This example shows how to search for the biaxial strain in the (001) plane that brings the mean nearest-neighbour distance of TiW (Cmmm) to 2.6761 Å, within 0.0030 Å. Each run is a MACE-MPA-0 calculation in MACE. We are limited to a fixed set of settings here, namely -3, -2, -1 and 0 %, so no other values can be chosen.

A first run at -1 % returns 2.7329 Å.

With the value currently too high, we can use the fact that stretching a crystal usually moves its atoms apart. This points us to -3 %, which gives 2.6776 Å.

This is within the tolerance, so the search ends here.